Locating the strain along [0001] under uniaxial stress at which Al3Ni2 (R-3m) reaches a set volume per atom

For Al3Ni2 (R-3m), we look for the strain along [0001] under uniaxial stress at which the volume per atom equals 13.58 Å³ to within 0.01 Å³. Each run uses EAM in LAMMPS 22 Jul 2025. The setting can take the values -1, 0, +1 and +2 %, and runs at intermediate settings are not possible.

At 0 %, the first result is 13.51 Å³.

The value so far is too low. Since stretching a crystal usually gives it more volume, the next run moves to +1 %. It gives 13.58 Å³.

That meets the target of 13.58 Å³ within the tolerance. The search ends after two runs.